Matching a target volume per atom among crystals of four elements

The aim is to find, among 10 crystals of four elements, one with a volume per atom of 25.6 Å³, to within 0.3 Å³. Candidates are calculated one after another with PBE+D3(BJ), using GPAW.

Each candidate's mean atomic mass is known beforehand:

```
candidate    structure  mean atomic mass (u)
AlInAsP           Pmm2                    62
ZrSnSe2S2           Pm                    72
Al3InBi2Sb2       Fmm2                   107
Al4SbAsP2         Pmm2                    46
InAuSeS           P3m1                   106
ZnCdAsI           P3m1                    95
HgSiSeC            R3m                    80
ZrMoPBr           Pmm2                    75
GaTlSeS            R3m                    96
ZrHfTaS6            Cm                    71
```

The choice is guided by a trend seen earlier for crystals of four elements. Those with a higher mean atomic mass mostly show a larger volume per atom. The search begins with AlInAsP, whose volume per atom is 24.0 Å³. Below the target. Next is ZrHfTaS6, with a mean atomic mass of 71 u, which is higher. The calculation gives 20.4 Å³. Against expectation, the result for ZrHfTaS6 is further off. So more than the mean atomic mass matters, and we keep searching. Since the value lies below the target, we take InAuSeS, whose mean atomic mass is higher at 106 u. Its result is 26.0 Å³. Above the target. Next is GaTlSeS, with a mean atomic mass of 96 u, which is lower. The calculation gives 25.5 Å³. The result is within the tolerance. This is the crystal we were searching for.